# Matching a wanted ionisation energy within films with (11-20) faces that contain nitrogen

We search 9 films with (11-20) faces that contain nitrogen for an ionisation energy of 4.65 eV, within 0.05 eV, calculating one candidate at a time with PBE+D3(BJ) in GPAW. All structures were taken after a relaxation with PBEsol. Previous calculations supply the following values of band gap:

```
candidate         crystal structure    film  band gap (eV)
GaAlN2(11-20)                  R-3m   8.8 Å           0.46
GaInN2(11-20)                  P3m1  10.1 Å           0.79
Al2PN(11-20)                    R3m   3.5 Å           2.68
GaIn2AsN2(11-20)               P3m1   7.2 Å           0.30
ZnPbPN(11-20)                  P3m1   3.8 Å           0.61
GaInAsN(11-20)                 P3m1   7.5 Å           0.63
Ga2PN(11-20)                   P3m1   7.0 Å           1.16
AlGa2P2N(11-20)                P3m1   3.6 Å           2.25
Ga2AsN(11-20)                   R3m   3.6 Å           0.64
```

Within films with (11-20) faces that contain nitrogen, earlier results link a larger band gap to a higher ionisation energy in most cases. This points the search to the next candidate.

For GaInN2(11-20), calculated first, the result is 5.38 eV.

This is too high, so a crystal with a smaller band gap is next: GaAlN2(11-20), with 0.46 eV. It gives 4.65 eV.

That settles the search: this crystal is the one wanted.